At which biaxial strain in the (001) plane does the density of YIn3 (Cu3Au type) come to 7.975 g/cm³? The tolerance is 0.020 g/cm³. To answer this, I ran LDA calculations in SIESTA. The calculations can only be done at -4.5, -3, -1.5 and 0 %.

The first calculation is at 0 %. The result is 7.820 g/cm³.
So far the result is too low. Since stretching a crystal usually lowers its density, the next setting should be −3 %. The run with −3 % gives 8.118 g/cm³.
Following a straight line through the last two points, the target lies near −1.6 %. The next run is therefore at −1.5 %. It gives 7.978 g/cm³.
This value is close enough to 7.975 g/cm³. No further runs are needed.